For MgO (rock salt), the strain along [111] under uniaxial stress is varied until the mean nearest-neighbour distance equals 2.108 Å within 0.001 Å. Each run is a PBEsol calculation in Quantum ESPRESSO 7.5. The accessible settings are limited to 0, +1, +2 and +3 %.

Run 1 at +2 %: 2.119 Å.

Status: too high. Because stretching a crystal usually moves its atoms apart, the search moves to 0 %, which yields 2.108 Å. This satisfies the tolerance, so no further runs are needed. Total: two runs.